Using BKS in LAMMPS 22 Jul 2025, we search for the biaxial strain in the (0001) plane at which the minimum optical phonon frequency of SiO2 (P3_221) equals 169.10 cm⁻¹ within 1.00 cm⁻¹. In this exercise, calculations are limited to -2, -1, 0, +1 and +2 %.

The calculation at +1 % comes out at 163.93 cm⁻¹.

Too low so far. Since one run says nothing about the direction, we add a run at -1 %. It gives 174.22 cm⁻¹.

Drawing a straight line through the last two results, we expect the target at about 0.0 %. We run at the closest available setting, 0 %, and get 169.08 cm⁻¹.

The result is within the tolerance, and the search is finished after three runs.